The aim is to find the strain along [110] under uniaxial stress at which CaTiO3 (I4/mcm) has a mean nearest-neighbour distance of 2.0277 Å, within 0.0005 Å. Method: r2SCAN+D3(BJ) in the unnamed code. The available settings are -1.5, -0.75, 0, +0.75 and +1.5 %, and no others can be run.

First run: 0 %, result 2.0355 Å. -1.5 % comes next, because stretching a crystal usually moves its atoms apart and the value so far is too high. It gives 2.0274 Å. This is within the tolerance of the target, so the search ends.